### A search over the strain along [001] under uniaxial stress for a given band gap of Si (I-43m)

We wanted to find the strain along [001] under uniaxial stress at which the band gap of Si (I-43m) came to 1.72 eV, within 0.01 eV, and answered this with HSE06@PBE calculations in GPAW. Before these calculations, the crystal structures had been relaxed with PBE. Calculations were limited to the settings 0, +1.2, +2.4 and +3.6 %.

We began at +3.6 % and obtained 1.64 eV. With the first run at the end of the available range and its result too low, every remaining candidate lay on one side. We took +2.4 % next and obtained 1.72 eV. The value was within the tolerance of the target, which ended the search.